Searching crystals that contain sulfur for a chosen minimum direct gap

Here we look for a crystal with a minimum direct gap of 2.7 eV, within 0.1 eV, among 11 crystals that contain sulfur. One candidate at a time is calculated with r2SCAN+D4 using VASP 6.6.1. These calculations start from structures that had already been relaxed with r2SCAN.

As a starting point, the known mean atomic mass of every candidate is listed in the table below.

\begin{tabular}{lrr}
\hline
candidate & structure & mean atomic mass (u) \\
\hline
MgHg4S5 & I-4 & 99 \\
Cu2S & Pn-3m & 53 \\
MgAu2SiSe3S & Cm & 89 \\
NaHS & P2\_1/m & 19 \\
CdSbS2Br & C2/m & 76 \\
ZnS & zinc blende & 49 \\
SrSO3 & P2\_1/m & 34 \\
AlAgS2 & Amm2 & 50 \\
Ag3PS4 & I-42m & 60 \\
Zn3Cd3Te4S2 & Pm & 92 \\
LaSO & Cmce & 62 \\
\hline
\end{tabular}

Here a trend helps: among crystals that contain sulfur, a higher mean atomic mass mostly goes with a smaller minimum direct gap, according to earlier results. This guides which candidate to try next.

1. First on the list is Zn3Cd3Te4S2, which gives a minimum direct gap of 0.6 eV.
2. Because the result is too low, we choose Cu2S, whose mean atomic mass of 53 u is lower. Its result is 1.7 eV.
3. This is too low, so a crystal with a lower mean atomic mass is taken next: SrSO3, with 34 u. It gives 5.0 eV.
4. From the last two results, a linear estimate points to a mean atomic mass of roughly 47 u. We try ZnS, whose mean atomic mass of 49 u is nearest, and obtain 2.7 eV.

That value is close enough to the target of 2.7 eV, and this crystal is the one the search was after. It took four runs.